This section searches 12 crystals that contain rhodium for an elastic constant C11 of 505 GPa ± 10 GPa. Calculations use r2SCAN in the unnamed plane-wave code, one candidate at a time. Values of the formation energy, known from earlier calculations, are:

```
candidate   structure  formation energy (eV/atom)
PtRhRu2        I4/mmm                       0.052
VRh3       Cu3Au type                      -0.415
AgRhIr2          P3m1                       0.154
Ta2Al5Rh       P4/mmm                      -0.297
Al2CuRh          P3m1                      -0.231
TiAl2Rh         P-6m2                      -0.554
LiZn2Rh       Heusler                      -0.422
Pt2RhIr          P3m1                       0.035
NbRh3      Cu3Au type                      -0.575
Al2PtRh        P4/mmm                      -1.069
TiAl2Rh        P4/mmm                      -0.687
Cu2PtRh          P4mm                      -0.021
```

For crystals that contain rhodium, earlier results indicate that the elastic constant C11 is mostly higher where the formation energy is higher. Candidates are selected accordingly. Candidate 1: Pt2RhIr, result 480 GPa. Too low. Next candidate with a higher formation energy: PtRhRu2 (0.052 eV/atom), result 505 GPa. Search complete: this crystal meets 505 GPa.